## Tuning the mean nearest-neighbour distance of Si7Ge3Sn4 (R3m) by pressure

This section determines the pressure at which the mean nearest-neighbour distance of Si7Ge3Sn4 (R3m) reaches 2.471 Å, within 0.002 Å, using r2SCAN calculations in the unnamed plane-wave code. Calculations are available only at the settings 0, 1.5, 3 and 4.5 GPa.

The search begins at 4.5 GPa, where the result is 2.429 Å. The value obtained so far is too low. Since pressure usually brings the atoms closer together, the next run uses 3 GPa, which gives 2.442 Å. By a linear estimate through the last two points, the target lies at about -0.3 GPa. The next run therefore uses 0 GPa and gives 2.470 Å. With the result inside the tolerance, the search is complete after three runs.